We search for the biaxial strain in the (0001) plane that brings the volume per atom of LuScO3 (P3m1) to 11.391 Å³, within 0.010 Å³, using LDA calculations in GPAW 26.7.0. Calculations are available only at 0, +0.8, +1.6 and +2.4 %.

The run at 0 % comes first and gives 11.322 Å³. The value so far is too low. Since stretching a crystal usually gives it more volume, the next setting is +0.8 %, which gives 11.395 Å³. The run at +0.8 % gives 11.395 Å³ and meets the target of 11.391 Å³, after two runs.